In search of the right strain along [010] under uniaxial stress: the volume per atom of BaTi2PbO6 (Amm2)

At which strain along [010] under uniaxial stress does the volume per atom of BaTi2PbO6 (Amm2) reach 12.80 Å³, within 0.01 Å³? Calculations with PET-OMAD-S in UPET are used to answer this question. Calculations are available only at the following settings: 0, +0.8, +1.6 and +2.4 %.

At 0 %, the starting point, the calculation returns 12.57 Å³. It is well established that stretching a crystal usually gives it more volume. As the current result was too low, the setting +1.6 % was the sensible next choice, and it returned 12.72 Å³.

The two latest results, joined by a straight line, suggest about +2.45 %. At +2.4 %, the closest available value, the calculation gives 12.80 Å³. The result falls within the tolerance, which concludes the search.